This search looks for the biaxial strain in the (001) plane at which TiSiGe (C2/c) has a volume per atom of 14.47 Å³, within 0.04 Å³. Each run uses PBEsol in VASP 6.6.1. Runs are available only at -1.6, -0.8, 0, +0.8 and +1.6 %.

At 0 %, the first run gives 14.65 Å³. The last result was too high. The next setting was chosen on the side indicated by a known effect. That effect is that stretching a crystal usually gives it more volume. With -1.6 %, the value is 14.25 Å³. A straight line through the last two runs reaches the target at about -0.72 %. The nearest available setting is -0.8 %. It gives 14.45 Å³. The target of 14.47 Å³ is reached within the tolerance. The search ends here after three runs.